At which share of Ti replaced by Zr does the Young's modulus of TiNiGe (half-Heusler) come to 231.90 GPa, within 0.70 GPa? Calculations with HSE06, run in the unnamed code, are used to settle this. The available settings are 0, 25, 50, 75 and 100 %, and runs at any other setting are not possible.

The initial run is made at 100 % and returns 227.23 GPa.

With the starting setting at the edge of what is available and its result below the target, the search can only proceed in one direction. It moves to 75 %, where the calculation returns 228.28 GPa.

Since the last change helped but fell short, the setting is pushed further to 25 %. The result there is 233.86 GPa.

Drawing a straight line through the two most recent results puts the target near 43 %, so the next run uses the closest available setting, 50 %, and obtains 230.44 GPa.

No available setting meets the tolerance. The target of 231.90 GPa lies between the results of the neighbouring settings 25 % and 50 %, but both miss it by too much. Of the two, 50 % comes closest with 230.44 GPa, and linear interpolation places the target at roughly 39 %.